### Finding the biaxial strain in the (100) plane that gives La2InNi2 (P4/mbm) a target density

For La2InNi2 (P4/mbm), the density should come to 7.53 g/cm³, within 0.01 g/cm³. Calculations with r2SCAN in VASP 6.6.1 determine the biaxial strain in the (100) plane needed. Calculations are available only at the following settings: 0, +1.2, +2.4 and +3.6 %.

At +2.4 %, the result is 7.38 g/cm³. So far the result is too low. It is known that stretching a crystal usually lowers its density. The search therefore continues with +1.2 % and obtains 7.45 g/cm³. Drawing a straight line through the last two results puts the target near -0.2 %. At the nearest setting, 0 %, the result is 7.53 g/cm³. This lies within the tolerance of the target, so the search ends after three runs.